## Selection from crystals that contain rhodium by maximum zone-centre phonon frequency without LO shift

Which of 12 crystals that contain rhodium has a maximum zone-centre phonon frequency without LO shift of 179.16 cm⁻¹, within 5.00 cm⁻¹? The maximum zone-centre phonon frequency without LO shift is calculated for one candidate at a time with r2SCAN in VASP 6.6.1.

Earlier calculations give the volume per atom of each candidate:

```
candidate     structure  volume per atom (Å³)
InRh          CsCl type                 16.53
RhW              P4/mmm                 14.55
NbRh3        Cu3Au type                 14.48
AlRh          CsCl type                 13.23
FeRh          CsCl type                 13.40
CuRh2Sn         Heusler                 14.63
Pt3Rh        Cu3Au type                 14.94
In2Rh            P4/mmm                 21.20
Mn3RhN            Pm-3m                 10.34
RhIr             P4/mmm                 14.02
Al2Rh      antifluorite                 16.48
ZrRh          CsCl type                 17.69
```

In earlier results for crystals that contain rhodium, the maximum zone-centre phonon frequency without LO shift is mostly lower when the volume per atom is larger. This is used to choose the next candidate.

1. Starting with FeRh gives a maximum zone-centre phonon frequency without LO shift of 204.22 cm⁻¹.
2. The result exceeds the target. Next is a crystal with a larger volume per atom, RhIr (14.02 Å³), which gives 212.69 cm⁻¹.
3. The result for RhIr moved away from the target, against the rule of thumb. Volume per atom alone does not decide the outcome. The search continues. To bring the value down, Pt3Rh is taken next, with a larger volume per atom of 14.94 Å³. It gives 203.26 cm⁻¹.
4. Linear estimate: volume per atom about 17.29 Å³. Nearest remaining candidate: ZrRh, at 17.69 Å³. Result: 159.64 cm⁻¹.
5. Joining the last two results by a straight line, the target corresponds to a volume per atom near 16.46 Å³. Next is Al2Rh, at 16.48 Å³, giving 312.57 cm⁻¹.
6. A straight line through the last two results puts the target at a volume per atom of about 17.54 Å³. Of the remaining candidates, InRh comes nearest, with 16.53 Å³. It gives 176.30 cm⁻¹.

This is the crystal that was looked for, after six runs.